## Which pressure gives CdPbTeSe (R3m) the wanted lattice parameter a

This exercise finds the pressure giving CdPbTeSe (R3m) a lattice parameter a of 4.236 Å, within 0.009 Å. All runs are MACE-MPA-0 calculations in MACE. Only the settings 0, 2, 4 and 8 GPa are available for runs.

A first run at 0 GPa returns 4.346 Å. So far the result is too high. We know that pressure usually shortens the lattice parameters. This points to 2 GPa as the next setting, which gives 4.288 Å. From the last two runs, a linear estimate gives roughly 3.8 GPa. The nearest setting is 4 GPa, with a result of 4.239 Å. This meets the target of 4.236 Å within the tolerance, and the search stops.